Finding the biaxial strain in the (001) plane at which Cs2ZrI6 (Fm-3m) reaches a chosen strain normal to the plane

Using VASP and PBEsol, we search for the biaxial strain in the (001) plane at which Cs2ZrI6 (Fm-3m) reaches a strain normal to the plane of 0.934 % within 0.200 %. Calculations are available only at the following settings: -1.6, -0.8, +0.8 and +1.6 %.

At +1.6 %, the first result is -1.700 %.
So far the result is too low. We know that a crystal that is stretched in a plane usually gets thinner across it. Following that, the next run uses +0.8 % and yields -0.840 %.
Fitting a straight line to the last two results puts the target at roughly -0.85 %. Running at -0.8 %, the nearest setting, gives 0.798 %.
Since this result is within the tolerance of the target, no further run is needed.